**AlP (zinc blende): in-plane stress against biaxial strain in the (110) plane**

Goal: the biaxial strain in the (110) plane where AlP (zinc blende)'s in-plane stress comes to -0.999 GPa, within 0.200 GPa. Calculations are done with OFR2 in VASP 6.6.1. Runs are possible only at -1, -0.5, +0.5 and +1 %.

The calculation at +1 % comes first. It gives 1.803 GPa. So far the value is too high. Since more stretching needs more tensile stress, we move to +0.5 %. The result is 0.904 GPa. From the last two runs, a straight line puts the target at about -0.56 %. The nearest setting is -0.5 %. There we get -0.904 GPa. That is close enough. The search took three runs.

The table below lists all runs in the order in which they were made.

```
strain (%),in-plane stress (GPa)
1,1.803
0.5,0.904
-0.5,-0.904
```